Calculations with PBEsol in the unnamed plane-wave code were used to determine the biaxial strain in the (0001) plane for which MgZnO2 (R-3m) reaches a mean nearest-neighbour distance of 2.095 Å, within 0.002 Å. Calculations are available only at -4.5, -3, -1.5 and 0 %, so the answer is limited to these settings.

Starting at 0 %, we obtain 2.111 Å. Given that stretching a crystal usually moves its atoms apart, a value that is too high points toward -3 %, and the run there gave 2.080 Å. From a straight line through the two latest points, the target should lie at about -1.5 %. The closest setting, -1.5 %, gives 2.095 Å. That is close enough to the target, 2.095 Å, and the search stops here after three runs.